### Which of the films that contain phosphorus has the work function we need

This search covers 10 films that contain phosphorus and looks for a work function of 4.805 eV within 0.040 eV, using PBEsol as implemented in GPAW for one candidate after another. For each candidate, the mean nearest-neighbour distance is known from earlier calculations and is given in the following table.

| candidate | crystal structure | film | mean nearest-neighbour distance (Å) |
|---|---|---|---|
| Mo3PC2(10-10) | – | 8 Å, P at the surface | 2.17 |
| ScCu2PS2(100) | I4/mmm | 5.5 Å | 2.28 |
| VP(10-10) | – | 8 Å, P at the surface | 2.33 |
| RuAsP(100) | Pmn2_1 | 4.4 Å | 2.31 |
| NiSi2P3(010) | Imm2 | 11.1 Å | 2.24 |
| Mo2AsP(100) | Pmn2_1 | 8.2 Å | 2.41 |
| MoAsP(010) | Cmc2_1 | 22.9 Å | 2.36 |
| AlBP2(100) | C2/m | 17.7 Å | 2.00 |
| Ba2P(10-11) | R-3m | 7.8 Å | 3.04 |
| As3P(10-11) | R-3m | 16.2 Å | 2.40 |

Earlier results tell us that for films that contain phosphorus, the work function is mostly smaller when the mean nearest-neighbour distance is larger. That guides the choice here.

1. We begin with Mo3PC2(10-10) and obtain 5.008 eV.
2. The result is above the target. We move to a larger mean nearest-neighbour distance and pick NiSi2P3(010) (2.24 Å), which gives 5.548 eV.
3. The value for NiSi2P3(010) moved the wrong way, which shows that the mean nearest-neighbour distance is not the whole story. We keep going. To bring the value down we choose a larger mean nearest-neighbour distance: Mo2AsP(100) has 2.41 Å and gives 4.436 eV.
4. The linear estimate says a mean nearest-neighbour distance of about 2.35 Å. We pick MoAsP(010), whose mean nearest-neighbour distance of 2.36 Å is the closest available, and obtain 4.790 eV.

That is close enough to 4.805 eV, and this crystal is the one we were after.